Which of the films that contain aluminium has the wanted ionisation energy

Which of 9 films that contain aluminium has an ionisation energy of 5.72 eV, within 0.03 eV? We calculate the ionisation energy with PBE+D3(BJ) in VASP, one candidate at a time. Before these calculations, the crystal structures were relaxed with PBE. The table below lists the band gap of every candidate, taken from earlier calculations.

| candidate | crystal structure | film | band gap (eV) |
|---|---|---|---|
| AlBAs2(11-20) | R3m | 9.3 Å | 0.4 |
| Al2GaInP4(010) | Cm | 9.9 Å | 1.1 |
| AlGa2As3(11-20) | P3m1 | 10.2 Å | 0.8 |
| Al3Ga2As3P2(100) | Imm2 | 6.0 Å | 0.4 |
| AlIn2SbAs2(11-20) | P3m1 | 4.4 Å | 1.5 |
| CaAl2SiPb(11-20) | P3m1 | 8.7 Å | 0.2 |
| AlBiO3(11-20) | R3c | 5.4 Å | 2.4 |
| Al2O3(11-20) | R-3c | 9.6 Å | 3.2 |
| AlGa2P3(010) | Imm2 | 5.8 Å | 0.5 |

Earlier results for films that contain aluminium guide the search. In these crystals, the ionisation energy is mostly higher when the band gap is larger.

The first candidate, CaAl2SiPb(11-20), gives 3.69 eV.

Since the value is too low, we choose AlBiO3(11-20), with a larger band gap of 2.4 eV. The calculation gives 5.09 eV.

A larger band gap should raise the value, so we try Al2O3(11-20) (3.2 eV) and find 6.94 eV.

The search ends here without a match. The results so far, together with the rule that guides the search, place the wanted crystal at a band gap between 2.4 eV and 3.2 eV, but none of the untried candidates falls in that range. The closest result is that of AlBiO3(11-20), at 5.09 eV.